The goal is a shear modulus of 12.70 GPa, within 2.00 GPa, among 10 crystals that contain magnesium. The candidates are calculated one by one with SevenNet-0 in SevenNet 0.13.0. For each candidate, the mean nearest-neighbour distance is known from earlier work, and the table below summarises it.

| candidate | structure | mean nearest-neighbour distance (Å) |
|---|---|---|
| MgZn6CdO8 | Pm | 2.01 |
| MgTiO3 | R3c | 1.90 |
| Mg3Cd3SeS5 | Pmm2 | 2.65 |
| MgCoNi2C | P4/mmm | 2.05 |
| MgCdPt4 | P-6 | 2.83 |
| Mg5Sn2O7 | C2/m | 2.07 |
| Mg2HfSiO6 | R3 | 1.90 |
| MgTiB2O6 | R-3 | 1.52 |
| Mg2Ni3B | R-3m | 2.34 |
| MgZn2CdTe4 | Cm | 2.72 |

Earlier results for crystals that contain magnesium show that those with a larger mean nearest-neighbour distance mostly have a lower shear modulus, and this guides which candidate to try next. For MgTiO3, the first candidate, the calculation yields 64.36 GPa. The target lies below this value. The next crystal should have a larger mean nearest-neighbour distance, and MgZn2CdTe4, at 2.72 Å, is chosen. Its result is 12.43 GPa. With this result the search is complete, as this crystal is the one we set out to find.